This brief looks among 9 crystals that contain sodium for one with a band gap of 2.37 eV, with a tolerance of 0.20 eV. Runs use PBE+D3(BJ) in Quantum ESPRESSO 7.5, one candidate at a time. All calculations start from structures relaxed with r2SCAN. The mean atomic mass is already known for each candidate, as listed below.

| candidate | mean atomic mass (u) |
|---|---|
| NaBiSO (I4_1md) | 70.01 |
| NaAlSi2O6 (C2/c) | 20.21 |
| Na6ZnSn2 (C2/m) | 48.97 |
| NaBiS2 (I4_1/amd) | 74.02 |
| Na3Sb (P6_3/mmc) | 47.68 |
| Na2CO3 (P6_3/mmc) | 17.66 |
| NaBiO2 (I4_1/amd) | 65.99 |
| NaHSO4 (P2_1/c) | 17.15 |
| BaNaLaTeO6 (F-43m) | 52.28 |

Among crystals that contain sodium, a higher mean atomic mass has mostly gone with a smaller band gap in earlier results. This guides which candidate I try next.

Starting with NaHSO4, I obtain 5.92 eV.

That is too high, so I turn to a crystal with a higher mean atomic mass: BaNaLaTeO6, at 52.28 u. It gives 2.89 eV.

Above the target, so the next candidate should have a higher mean atomic mass. NaBiO2, at 65.99 u, gives 0.98 eV.

Outcome: no match. By my results and the rule guiding the search, the wanted mean atomic mass lies between 52.28 u and 65.99 u. None of the candidates I have not yet tried falls inside those bounds. The closest was BaNaLaTeO6, at 2.89 eV.